The aim is to find the biaxial strain in the (100) plane at which KLiHI (P4mm) has a volume per atom of 27.41 Å³, to within 0.10 Å³. Calculations were performed with PBE using GPAW. Calculations are available only at the following settings: -1.5, 0, +1.5 and +3 %.

Starting at 0 %, the value obtained is 28.14 Å³.

As stretching a crystal usually gives it more volume, and the value obtained so far was too high, the search continued with -1.5 %. The result was 27.38 Å³.

The search therefore ends, having required two runs in total.

An interpolation between the runs places the exact value of 27.41 Å³ near -1.44 %.